The electron affinity of Ta2ZnO6 (P4_2/mnm) is calculated at several values of thickness of a film with (001) faces with HSE06 in VASP, until it reaches 6.711 eV to within 0.100 eV. Results can only be obtained for 4.6, 9.2, 13.7 and 18.3 Å.

A first run at 18.3 Å yields 4.130 eV. With the first result too low at an end of the range, only one side of the settings was left to try. Setting 9.2 Å came next and yielded 4.322 eV.

Continuing in the same direction, the next run at 4.6 Å gives 6.709 eV. This meets the target within the tolerance, so the search is complete after three runs.